Screening crystals that contain ruthenium by density of states near the Fermi level

We searched 12 crystals that contain ruthenium for one with a density of states near the Fermi level of 0.20 states/eV per atom, within 0.02 states/eV per atom, computing the density of states near the Fermi level of each candidate in turn with r2SCAN in VASP. We took structures that had already been relaxed with PBE.

For each candidate the mean atomic mass was known beforehand, as the table shows.

| candidate | structure | mean atomic mass (u) |
|---|---|---|
| TiCoRuSi6 | Imm2 | 41.82 |
| Ti2Al3Ru3 | P-4m2 | 59.99 |
| CoRuSi2 | P4/mmm | 54.04 |
| NiPtRu2 | P2/m | 113.98 |
| RuSi2 | fluorite | 52.41 |
| SrRuO3 | cubic perovskite | 47.34 |
| SrTaRu2Si2 | P4mm | 87.81 |
| Al4CuRu | I422 | 45.42 |
| TiRu | CsCl type | 74.47 |
| TiRu2W | Pmma | 108.46 |
| CuAgIrRu | P3m1 | 116.18 |
| RbLaRu2O6 | P4/mmm | 52.25 |

Earlier results for crystals that contain ruthenium show that those with a higher mean atomic mass mostly have a higher density of states near the Fermi level, which guides the choice among these candidates.

1. The search began with CuAgIrRu, with a result of 0.77 states/eV per atom.
2. This is too high, so we turned to a crystal with a lower mean atomic mass: TiRu, whose mean atomic mass is 74.47 u, gives 0.23 states/eV per atom.
3. Since the result is too high, we chose Ti2Al3Ru3, whose mean atomic mass is lower at 59.99 u, and obtained 0.45 states/eV per atom.
4. The outcome for Ti2Al3Ru3 runs against the rule of thumb, showing that the mean atomic mass does not account for everything. The search continued. Since the result is too high, we chose Al4CuRu, whose mean atomic mass is lower at 45.42 u, and obtained 0.48 states/eV per atom.
5. Against the rule of thumb, Al4CuRu took the value further from the target, which shows that the mean atomic mass alone does not decide the outcome. The search went on. Since the result is too high, we chose TiCoRuSi6, whose mean atomic mass is lower at 41.82 u, and obtained 0.21 states/eV per atom.

This is within the tolerance, so the crystal sought has been found after five runs.